The aim is to find, among 11 films that contain oxygen, a crystal whose electron affinity is 2.243 eV within 0.100 eV. We use PBE0@PBE in GPAW and calculate one candidate at a time. Structure relaxation had been done separately, with LDA. From earlier calculations, the candidates have the following band gaps.

<table>
<tr><th>candidate</th><th>crystal structure</th><th>film</th><th>band gap (eV)</th></tr>
<tr><td>ZrHfO4(010)</td><td>Pmmn</td><td>5.3 Å</td><td>4.976</td></tr>
<tr><td>Ge3Se2O4(101)</td><td>–</td><td>7 Å, Se at the surface</td><td>2.009</td></tr>
<tr><td>SnSiO4(010)</td><td>Cmmm</td><td>15.9 Å</td><td>4.238</td></tr>
<tr><td>Ta2O5(010)</td><td>Cmmm</td><td>6.5 Å</td><td>4.493</td></tr>
<tr><td>HfO2(100)</td><td>P4_2/nmc</td><td>3.5 Å</td><td>6.386</td></tr>
<tr><td>SiO2(110)</td><td>–</td><td>12 Å, O at the surface</td><td>6.593</td></tr>
<tr><td>Ge3S2O4(101)</td><td>–</td><td>7 Å, S at the surface</td><td>2.628</td></tr>
<tr><td>YTaO4(010)</td><td>P2/c</td><td>10.7 Å</td><td>6.925</td></tr>
<tr><td>Mg3ZnO4(11-20)</td><td>P3m1</td><td>4.8 Å</td><td>4.820</td></tr>
<tr><td>ZnO(100)</td><td>P4_2/mnm</td><td>8.3 Å</td><td>3.694</td></tr>
<tr><td>GeO2(101)</td><td>–</td><td>7 Å, O at the surface</td><td>3.548</td></tr>
</table>

Among films that contain oxygen, a larger band gap has in earlier results mostly gone with a smaller electron affinity, and we use this to pick the next candidate. First we calculate Ge3Se2O4(101) and obtain 4.033 eV. Too high, so we pick a larger band gap. For ZnO(100), with 3.694 eV, we get 3.766 eV. The result is above the target. Next is ZrHfO4(010), with a larger band gap of 4.976 eV, which gives 1.077 eV. Linear estimation from the last two results points to a band gap of about 4.420 eV. Next is Ta2O5(010), closest at 4.493 eV, giving 2.695 eV. A straight line through the last two points reaches the target at a band gap near 4.628 eV. The best match left is Mg3ZnO4(11-20), with a band gap of 4.820 eV, which gives 2.297 eV. The search ends here, since this crystal is the one sought.